Finding the biaxial strain in the (100) plane that gives Ta3VO10 (Pm) the wanted mean nearest-neighbour distance

The goal is a mean nearest-neighbour distance of 1.851 Å, within 0.002 Å, for Ta3VO10 (Pm). The setting to adjust is the biaxial strain in the (100) plane, and each run uses PET-MAD-S 1.6 in UPET. You may choose from -1.5, -0.75, 0, +0.75 and +1.5 %, and no other settings are possible.

A first calculation at 0 % yields 1.841 Å. So far the result is too low, and it is known that stretching a crystal usually moves its atoms apart. The search therefore continues with +1.5 % and obtains 1.868 Å.

From a linear estimate based on the last two runs, the target lies near +0.56 %. The closest setting we can use is +0.75 %, giving 1.852 Å. That is close enough to 1.851 Å to lie within the tolerance, so the search stops after three runs.